# Density of states near the Fermi level of WSiGe (Pmmn) as a function of thickness of a film with (010) faces

For WSiGe (Pmmn), the density of states near the Fermi level depends on the thickness of a film with (010) faces. Using r2SCAN in the unnamed code, we search for the thickness of a film with (010) faces that gives 0.52 states/eV per atom, within 0.03 states/eV per atom. Consider only 4, 8.1, 12.1 and 16.1 Å, since runs at any other setting are not possible here.

The first run, at 4 Å, gives 0.99 states/eV per atom. The first value is too high, and it was obtained at an end of the range. Only one direction is left. Setting 12.1 Å gives 0.50 states/eV per atom. The tolerance is satisfied, and the search is complete.